Aim: find the biaxial strain in the (001) plane at which ZrTiH4 (C2/m) has a volume per atom of 7.85 Å³, within 0.01 Å³. The runs use PBEsol in SIESTA 5.4.2. Only -3, -2, -1 and 0 % are on offer as run settings.

Starting at -1 %, the result is 7.94 Å³. Current result too high. Physically, stretching a crystal usually gives it more volume. That points towards -3 %, which returns 7.85 Å³. Inside the tolerance, so no further runs are needed. Two runs in all.